Target: an electron affinity of 3.275 eV, with a tolerance of 0.040 eV, from a pool of 8 films with (11-20) faces that contain selenium. We calculate candidates one by one with SCAN in VASP 6.6.1. Before these calculations, the structures had been relaxed with PBE.

Earlier calculations provide the band gap for every candidate, listed in the following table.

| candidate | crystal structure | film | band gap (eV) |
|---|---|---|---|
| MgZnSeS(11-20) | P3m1 | 6.1 Å | 3.13 |
| GeSn2Te2Se(11-20) | P3m1 | 8.7 Å | 0.80 |
| CdHgTeSe(11-20) | R3m | 6.8 Å | 1.19 |
| Pb2SeS(11-20) | R-3m | 10.8 Å | 0.26 |
| Mg2SeS(11-20) | P3m1 | 10.3 Å | 3.51 |
| MgCdSe2(11-20) | P3m1 | 8.6 Å | 2.44 |
| Mg4TeSe3(11-20) | R3m | 8.7 Å | 2.84 |
| MgCdSeS(11-20) | P3m1 | 8.4 Å | 2.53 |

Among films with (11-20) faces that contain selenium, a larger band gap has mostly gone with a smaller electron affinity in earlier results. That guides which candidate we try. Starting with MgCdSe2(11-20), we get 3.933 eV. Above the target, so a larger band gap is next: Mg2SeS(11-20) with 3.51 eV. Result: 3.028 eV. The linear estimate from the last two results is a band gap of about 3.22 eV. Of those left, MgZnSeS(11-20) is nearest at 3.13 eV: 3.168 eV. Fit a straight line to the last two results and the target falls at a band gap of roughly 2.84 eV. We take Mg4TeSe3(11-20), with 2.84 eV, and get 3.253 eV. So this crystal is the one we were looking for.